We search among 15 crystals that contain strontium for one with a bulk modulus of 40.49 GPa. A difference of 5.00 GPa is allowed. Each candidate is calculated in turn with r2SCAN in the unnamed code.

For each candidate, earlier calculations provide the formation energy. The following table collects them.

| candidate | structure | formation energy (eV/atom) |
|---|---|---|
| SrMnSeO6 | P312 | -1.83 |
| Sr2HfGeO6 | Fm-3m | -3.08 |
| SrCu2N2 | P2/m | 0.14 |
| SrCd4 | I4/mmm | -0.27 |
| SrO2 | I4/mmm | -2.09 |
| SrCdSi | P-6m2 | -0.40 |
| Sr3SnO | Pm-3m | -1.70 |
| SrWO4 | I4_1/amd | -2.84 |
| SrSi2Sn2 | P-3m1 | -0.11 |
| Sr2LiReO6 | Fm-3m | -2.57 |
| Sr2HfNbO6 | P4/mmm | -3.32 |
| BaSrHfTiO6 | Pmmm | -3.52 |
| Sr2MgBiO6 | Fm-3m | -2.14 |
| SrCuGe3 | I4mm | -0.34 |
| SrTiNiAs2 | I-4m2 | -1.02 |

Earlier results for crystals that contain strontium show a pattern. Those with a higher formation energy mostly have a lower bulk modulus. We use this to choose the next candidate.

We start with Sr2LiReO6. The result is 105.12 GPa. This is too high. So we pick a crystal with a higher formation energy: SrTiNiAs2, with -1.02 eV/atom. It gives 70.84 GPa. The result is too high. A crystal with a higher formation energy should help. We choose SrCd4, at -0.27 eV/atom, and get 42.87 GPa. It is within the tolerance, so the search ends with this crystal.